### Search among films that contain tin for a chosen ionisation energy

This entry searches 8 films that contain tin for an ionisation energy of 5.299 eV, within 0.080 eV. Each candidate is calculated in turn with rev-vdW-DF2 in VASP. All calculations start from structures that had been relaxed with PBE. The band gaps of the candidates come from earlier calculations. They are as follows.

| candidate | crystal structure | film | band gap (eV) |
|---|---|---|---|
| Ge2SnTe3(11-20) | – | 13 Å, Sn at the surface | 0.16 |
| Mg2TiSnO6(0001) | – | 9 Å, Sn at the surface | 1.96 |
| SnSiO4(100) | Pmn2_1 | 9.0 Å | 0.28 |
| SiGe2Sn(11-20) | R3m | 8.3 Å, H-capped | 0.88 |
| SnS(110) | Pnma | 7.6 Å | 1.07 |
| TiSnO4(100) | Cmmm | 10.0 Å | 0.93 |
| SiGe4Sn(11-20) | P3m1 | 6.2 Å, H-capped | 1.07 |
| GeSn(110) | zinc blende | 11.0 Å, H-capped | 0.24 |

Earlier data on films that contain tin link the band gap to the ionisation energy. A larger band gap there mostly means a higher ionisation energy. This directs the search. The search starts with SiGe2Sn(11-20). The result is 4.726 eV. Below the target. The search turns to SnS(110), whose band gap is 1.07 eV, a larger value. Its result is 5.337 eV. The search ends with this crystal, after two runs. Its result is within the tolerance.